## The biaxial strain in the (001) plane at which KMgSb (P4/nmm) reaches a target mean nearest-neighbour distance

We ask at which biaxial strain in the (001) plane the mean nearest-neighbour distance of KMgSb (P4/nmm) reaches 3.079 Å within 0.003 Å, and answer this with LDA calculations in VASP 6.6.1. We compute this quantity only at -4.5, -3, -1.5 and 0 %.

The first run, at 0 %, gives 3.102 Å.

The value so far is too high. Since stretching a crystal usually moves its atoms apart, the next run uses −3 %, which gives 3.059 Å.

A linear estimate from the last two runs puts the target near −1.6 %, so we run at −1.5 %, the closest available setting, and obtain 3.081 Å.

This result lies within the tolerance, and the search ends.